**Finding the biaxial strain in the (110) plane that gives Fe (bcc) a target maximum atomic spin moment**

At which biaxial strain in the (110) plane does the maximum atomic spin moment of Fe (bcc) come to 2.19 μB, within 0.01 μB? Calculations with OFR2 in VASP answer this. The data set covers 0, +1, +2 and +3 % and no intermediate settings.

First, at 0 %: 2.16 μB. Starting from an end of the range produced a value that was too low, so all remaining candidates lie on one side. Next in line is +1 %, with a result of 2.19 μB. With the target of 2.19 μB met within the tolerance, the search ends.